Which of the crystals of space group P3m1 has the wanted maximum zone-centre phonon frequency without LO shift

Which of 9 crystals of space group P3m1 has a maximum zone-centre phonon frequency without LO shift of 1340 cm⁻¹, within 4 cm⁻¹? We calculate the maximum zone-centre phonon frequency without LO shift one candidate at a time with Tersoff in LAMMPS. The table below lists the volume per atom for each candidate, taken from earlier calculations.

<table>
<tr><th>candidate</th><th>volume per atom (Å³)</th></tr>
<tr><td>Si5Ge3</td><td>20.95</td></tr>
<tr><td>Si3Ge</td><td>20.64</td></tr>
<tr><td>Si7Ge5</td><td>21.06</td></tr>
<tr><td>SiC2</td><td>9.08</td></tr>
<tr><td>Si2Ge</td><td>20.85</td></tr>
<tr><td>Si5Ge</td><td>20.44</td></tr>
<tr><td>SiGe7</td><td>22.28</td></tr>
<tr><td>SiGe5</td><td>22.16</td></tr>
<tr><td>SiGe3</td><td>21.94</td></tr>
</table>

To choose candidates, we use a trend from earlier results: among crystals of space group P3m1, a larger volume per atom mostly comes with a lower maximum zone-centre phonon frequency without LO shift. Si5Ge3 comes first. Its maximum zone-centre phonon frequency without LO shift is 511 cm⁻¹. The result falls short of the target. Next comes Si5Ge, whose volume per atom is smaller at 20.44 Å³, and it yields 525 cm⁻¹. We need a smaller volume per atom and take SiC2, with 9.08 Å³. It returns 1343 cm⁻¹. With this the target 1340 cm⁻¹ is reached, and this crystal is our answer. The search uses three runs.